The question addressed here is which of 15 crystals of space group Fmmm that contain cobalt reaches a volume per atom of 15.91 Å³, allowing a deviation of 0.40 Å³. Candidates were calculated singly with PBE in VASP. The mean atomic mass is available for all candidates and is tabulated here.

| candidate | mean atomic mass (u) |
|---|---|
| Mn2Al3InCo2 | 52.94 |
| SrCo4Pb2 | 105.39 |
| CoPdB | 58.72 |
| InCo4Pb4 | 131.04 |
| Ca2Ga3Co | 58.04 |
| Sr5Co2Rh12C10 | 65.90 |
| Fe4Co | 56.46 |
| Sr2CoSi2Ge | 60.50 |
| Sr2Co5B4 | 46.65 |
| La2FeCo17Ge8 | 68.45 |
| ScCoSi | 43.99 |
| Mn2AlIn3Co2 | 74.90 |
| CoNiB | 42.81 |
| Ca2Co5C4 | 38.44 |
| MnFe2Co2 | 56.90 |

In earlier results for crystals of space group Fmmm that contain cobalt, crystals with a higher mean atomic mass have mostly shown a larger volume per atom. This observation is used to choose among the candidates.

The first candidate is Sr2Co5B4, whose volume per atom comes out as 12.21 Å³. To raise the result, a candidate with a higher mean atomic mass is needed. La2FeCo17Ge8, at 68.45 u, gives 13.32 Å³. As the result falls short of the target, the search moves to a higher mean atomic mass. The next candidate, Mn2AlIn3Co2 (74.90 u), yields 15.64 Å³. The result falls within the tolerance, so this crystal is the one that was looked for, and the search ends after three runs.